The aim is to find, among 9 crystals that contain tungsten, one with a Fermi velocity of 6.30 ×10⁵ m/s (tolerance 0.10 ×10⁵ m/s). Candidates are calculated one by one using LDA in SIESTA. Before these calculations, all geometries had been optimised using r2SCAN.

Known values of mean atomic mass for all candidates:

| candidate | mean atomic mass (u) |
|---|---|
| TaWSiC (R3m) | 101.2 |
| AlW (Cmme) | 105.4 |
| TiWSiC (R3m) | 68.0 |
| Nb2W (I4/mmm) | 123.2 |
| TiAlWMo (P4mm) | 88.7 |
| WMoN2 (Pmm2) | 77.0 |
| WMo (Cmmm) | 139.9 |
| WSiC2 (R3m) | 59.0 |
| NbWSiC (R3m) | 79.2 |

Earlier work on crystals that contain tungsten suggests that their mean atomic masses and Fermi velocities mostly rise together, a higher mean atomic mass going with a higher Fermi velocity. That guided the selection here.

A first calculation for WMo (Cmmm) returns 7.72 ×10⁵ m/s. Too high. Moving to a lower mean atomic mass, the search takes TaWSiC, at 101.2 u, which returns 4.17 ×10⁵ m/s. Taking the last two results as points on a straight line places the target at a mean atomic mass near 124.4 u. With 123.2 u, Nb2W is the nearest remaining candidate. It gives 5.32 ×10⁵ m/s. The search was closed at this point. Its rule, together with the values found so far, narrows the mean atomic mass of the crystal sought to between 123.2 u and 139.9 u. None of the candidates still untried lies within that range, and the closest result remains Nb2W's, at 5.32 ×10⁵ m/s.